Which of 14 crystals that contain lead has a Debye temperature of 231.18 K, within 10.00 K? We calculate the Debye temperature with MACE-MPA-0 in MACE, one candidate at a time. The following table collects the mean nearest-neighbour distance of the candidates, as earlier calculations give it.

```
candidate     structure  mean nearest-neighbour distance (Å)
MgSnPbTe3          P3m1                               3.1228
BaTiSnPbO6         Imm2                               2.0672
PbBiO2         P6_3/mmc                               2.3362
TiPbSO2          P4/mmm                               2.2476
SiSn3Pb2           P3m1                               2.7529
MnCo2Pb         Heusler                               2.6605
Ba2Zr3PbO9       P4/mmm                               2.2907
TiRuPb2O6        P4/mmm                               2.1439
Zr3Hf2Pb5O15        R3m                               2.1331
Ba2TiPbO6         Fm-3m                               2.2026
Zn2GePbO6            R3                               1.9828
BaZr2PbO6        P4/mmm                               2.2862
SnPb2TeS2          C2/c                               2.9727
ZnSn2PbO6            R3                               2.1258
```

To choose among the candidates, the search uses what earlier results show for crystals that contain lead, namely that a larger mean nearest-neighbour distance mostly comes with a lower Debye temperature.

For TiRuPb2O6, the first candidate, the calculated Debye temperature is 398.35 K.

Since the value is too high, we choose SiSn3Pb2, with a larger mean nearest-neighbour distance of 2.7529 Å. The calculation gives 132.91 K.

From a straight line through the last two results, the target corresponds to a mean nearest-neighbour distance of about 2.5274 Å. Of the crystals left, MnCo2Pb (2.6605 Å) fits best and returns 326.62 K.

The search ends here without a match. The results so far, together with the rule that guides the search, place the wanted crystal at a mean nearest-neighbour distance between 2.6605 Å and 2.7529 Å, but none of the untried candidates falls in that range. The closest result is that of MnCo2Pb, at 326.62 K.